**Searching over biaxial strain in the (100) plane for a target strain normal to the plane in ZrTi3O8 (C222)**

Here we search for one setting. What biaxial strain in the (100) plane brings the strain normal to the plane of ZrTi3O8 (C222) to 1.515 %? We accept any result within 0.300 %. The runs use UPET with PET-OMat-S. We can only run the calculation at a fixed set of settings. These are -2.4, -1.2, +1.2 and +2.4 %.

We start at −2.4 %. The result is 2.711 %.
So far the value is too high. Since a crystal that is stretched in a plane usually gets thinner across it, the search moves to −1.2 %. That run gives 1.356 %.
That is within the tolerance, so the search ends.